**Finding the biaxial strain in the (001) plane that gives NiSi3P4 (I-42m) the wanted mean nearest-neighbour distance**

We want the biaxial strain in the (001) plane at which NiSi3P4 (I-42m) has a mean nearest-neighbour distance of 2.207 Å, within 0.001 Å. The calculations for this are done with r2SCAN in GPAW 26.7.0. One practical point before we go on: calculations can be done only at -1, 0, +1 and +2 %.

At +2 %, the first calculation gives 2.215 Å.
So far the value is too high. Here some physics helps: stretching a crystal usually moves its atoms apart. Following that, we try 0 % and get 2.199 Å.
With a straight line through the two latest results, we expect the target near +1.0 %. The nearest setting we have is +1 %, and there we get 2.207 Å.
Good, that lies within the tolerance of the target value. The search ends here.

The table below lists every run described above, in the order in which it was made.

| strain (%) | mean nearest-neighbour distance (Å) |
|---|---|
| 2 | 2.215 |
| 0 | 2.199 |
| 1 | 2.207 |